The question here is at which pressure the density of MgPbS2 (P3m1) reaches 4.57 g/cm³, within 0.04 g/cm³. Calculations with r2SCAN in GPAW are used to answer it. Within this work, runs are possible at 0, 2, 4 and 8 GPa and at no other settings.

At 0 GPa, the first run yields 4.35 g/cm³. It is known that pressure raises the density. With the present value too low, the next run therefore uses 2 GPa, which yields 4.55 g/cm³. Since this result is close enough to the target of 4.57 g/cm³, the search ends.